To find the share of Cu replaced by Mg at which Al2Cu (I4/mcm) has a lattice parameter c of 4.9610 Å (within 0.0050 Å), I ran a series of MACE-MPA-0 calculations with MACE. Keep in mind that the available settings are limited to 0, 6.25, 12.5 and 25 %.

The first run, at 6.25 %, gives 4.9293 Å. The result lies below the target, and a second run at 25 % is needed to see which way the value moves. It comes out at 5.0010 Å. Drawing a straight line through the two most recent points puts the target near 14.5 %, so the next run is at 12.5 %, the closest setting available, and it yields 4.9580 Å. This is close enough to the target of 4.9610 Å, and the search ends after three runs.